In-plane stress of ThO2 (fluorite) as a function of biaxial strain in the (001) plane

Target: an in-plane stress of 4.12 GPa for ThO2 (fluorite), within 0.80 GPa. Setting: biaxial strain in the (001) plane. Method: PBEsol+D3(BJ)-ATM in the unnamed plane-wave code. Runs can be done only at -2, -1, +1 and +2 %, and at no other settings.

We start at -2 %, which gives -8.75 GPa. The current value is too low. It is known that more stretching needs more tensile stress, so -1 % is the sensible next setting. It gives -4.29 GPa. The last two runs, joined by a straight line, suggest about +0.9 %. At +1 %, the nearest setting on offer, the result is 4.13 GPa. That falls within tolerance, which finishes the search in three runs.